**InB7N8 (Cmm2): search over pressure for a target band gap**

Calculations with LDA in CP2K were used to find the pressure that brought the band gap of InB7N8 (Cmm2) to 2.27 eV, within 0.01 eV. Runs were possible only at 0, 2, 4 and 8 GPa.

Run 1 was made at 0 GPa and gave 2.36 eV. The first run had used a setting at one end of the range, and its result was too high. Only settings on one side were left, so 2 GPa came next. It gave 2.30 eV. The change went toward the target but did not reach it. A run further on, at 8 GPa, gave 2.27 eV. The result lay within the tolerance, so the search stopped there.